**A target effective hole mass among crystals of space group I4/mmm**

The target is an effective hole mass of 0.4 mₑ, with a tolerance of 0.1 mₑ. We compute candidates from 9 crystals of space group I4/mmm one after the other, using PBEsol in VASP.

The following table gives the band gap of the candidates, as obtained in earlier calculations.

```
candidate     band gap (eV)
Cs2AgBiI2Br4           0.81
CsRbIBr                3.50
Mg3Cd2O5               0.81
SrLi2Ta2O7             2.12
Mg2ZnO3                2.33
Sr3Hf2O7               3.60
Sr3Sn2O7               2.14
YAl2GaN4               1.70
K2HgF4                 1.83
```

The choice follows a trend seen in earlier results for crystals of space group I4/mmm. Those with a larger band gap mostly also have a larger effective hole mass. We begin with K2HgF4 and find 0.8 mₑ. The result lies above the target. We move to a smaller band gap and choose Cs2AgBiI2Br4 (0.81 eV), which yields 0.3 mₑ. This crystal is the one the search looks for, and the search ends after two runs.